The density of AlGa2InS6 (R3) as a function of the biaxial strain in the (0001) plane

In this section I look for the biaxial strain in the (0001) plane that brings the density of AlGa2InS6 (R3) to 4.243 g/cm³, within 0.009 g/cm³, with calculations done in GPAW 26.7.0 at the PBEsol level. Only the settings -1.2, 0, +1.2 and +2.4 % were available for the runs.

At +1.2 %, the first calculation gives 4.125 g/cm³.

It is known that stretching a crystal usually lowers its density. As the current value was too low, this pointed towards −1.2 %, and that run returned 4.249 g/cm³. That is within the tolerance, so this run concluded the search.